A search through crystals that contain ruthenium for a given formation energy

Which of 12 crystals that contain ruthenium has a formation energy of -1.775 eV/atom, within 0.080 eV/atom? We calculate the formation energy for one candidate at a time. Each run uses PBE in VASP 6.6.1. The following table gives the known mean atomic mass of every candidate.

```
candidate               mean atomic mass (u)
Al12Ni2Rh6Ir3Ru (Fmm2)                  72.3
NiPtRu2 (C2/m)                         114.0
TiAl2Ru3 (P-3m1)                        67.5
RuWSi (P-62m)                          104.3
CoRu (Cmme)                             80.0
ScGa2Ru (Heusler)                       71.4
Sr3ZrRuO7 (I4mm)                        47.3
Sc2Ru2SiGe (Pmn2_1)                     65.5
Ru6Si2Ge (P-62m)                        81.7
CoRuP3 (P-4c2)                          50.6
V2FeRu (P4/mmm)                         64.7
TiRuO4 (P2_1/c)                         35.5
```

The choice is guided by earlier results for crystals that contain ruthenium. In those, the mean atomic mass and the formation energy mostly increase together. A higher mean atomic mass therefore points to a higher formation energy.

First comes NiPtRu2. The calculated formation energy is 0.092 eV/atom. The last result is too high. We therefore try V2FeRu, whose mean atomic mass of 64.7 u is lower. This gives -0.206 eV/atom. The result is above the target. The next candidate should have a lower mean atomic mass. We take TiRuO4, whose mean atomic mass is 35.5 u. It gives -1.817 eV/atom. This is the crystal we were looking for. The search stops here.